# Selecting from crystals that contain caesium by volume per atom

Using PET-MAD-S 1.6 in UPET 0.3.1, the volume per atom is calculated for candidates from 11 crystals that contain caesium in turn until one lies within 1.0 Å³ of 35.3 Å³. For each candidate, the mean atomic mass is available in advance:

| candidate | mean atomic mass (u) |
|---|---|
| Cs2TeI4Cl2 (I4/mmm) | 108 |
| CsCl (P6_3/mmc) | 84 |
| CsRbRe2N4F4 (C2) | 60 |
| CsZnBi (P4/nmm) | 136 |
| CsCdF3 (cubic perovskite) | 60 |
| CsLiMoO4 (F-43m) | 43 |
| CsRbAgSbI6 (P4mm) | 121 |
| CsAgClF (P4/mmm) | 74 |
| CsGaTe2 (C2/c) | 114 |
| CsZnF3 (cubic perovskite) | 51 |
| CsAlTeSe (Fmmm) | 92 |

In earlier results for crystals that contain caesium, the mean atomic mass and the volume per atom mostly rise together: a higher mean atomic mass comes with a larger volume per atom. This is used to select candidates.

Starting with CsCdF3, the result is 17.9 Å³.

The value falls short of the target, so the search moves to a higher mean atomic mass. Cs2TeI4Cl2, at 108 u, gives 42.1 Å³.

Fitting a straight line to the last two points gives a target mean atomic mass near 95 u. CsAlTeSe, with 92 u, is the nearest candidate left and gives 34.6 Å³.

This crystal is the one that was looked for, and the search ends here.